For ScGe2SbSe5 (single layer), the mean nearest-neighbour distance is to be brought to 2.713 Å, within 0.002 Å, by varying the biaxial strain in its plane. Calculations with PET-OMAD-S in UPET supply the values. Only the settings -2, -1, 0, +1 and +2 % can be computed.

The first run, at 0 %, gives 2.729 Å. The value so far is too high. Since stretching a crystal usually moves its atoms apart, the next setting is −2 %. It gives 2.712 Å. This meets the tolerance. The search is complete.